Which share of Ge replaced by C brings the density of SiGe2Pb (P-4m2) to 6.75 g/cm³, within 0.09 g/cm³, can be answered with PET-OMat-S calculations in UPET 0.3.1, and that is what was done here. Keep in mind that the available settings are limited to 0, 25, 50 and 100 %.

The first run, at 100 %, gives 7.64 g/cm³.

The first run used the setting at the very end of the range, and its result was too high, so the search continued with the settings on the only side left, beginning with 25 %. It gave 6.18 g/cm³.

From a straight line through the last two runs, the target should be met at around 54 %. The closest setting is 50 %, and it gives 6.74 g/cm³.

The result is within the tolerance, which ends the search after three runs.